Which of 13 crystals of space group Cc has a minimum direct gap of 3.86 eV, within 0.10 eV? We calculate the minimum direct gap for one candidate at a time with PBE in VASP 6.6.1. We already know the mean nearest-neighbour distances from earlier calculations. They are:

| candidate | mean nearest-neighbour distance (Å) |
|---|---|
| SiGeSnSe6 | 2.3722 |
| GeCO4 | 1.5149 |
| YNbZn2O6 | 1.9709 |
| GaIn2N3 | 2.0373 |
| Ca2YNbO6 | 2.0715 |
| Si2Ge3Sn | 2.4566 |
| TiSi2N4 | 1.7622 |
| MgAgAsS3 | 2.3692 |
| Au2BiSbS4 | 2.3942 |
| InP3O9 | 1.5720 |
| BaLiB3S6 | 1.9897 |
| NbAsO5 | 1.8056 |
| Mg2ScVO6 | 1.9002 |

Among crystals of space group Cc, those with a larger mean nearest-neighbour distance mostly have a smaller minimum direct gap, according to earlier results. The search follows this.

1. Starting with TiSi2N4, we obtain 1.81 eV.
2. The result falls short of the target, so a smaller mean nearest-neighbour distance is needed. GeCO4 has 1.5149 Å and gives 3.81 eV.

The target was 3.86 eV, and this crystal meets it. We stop after two runs.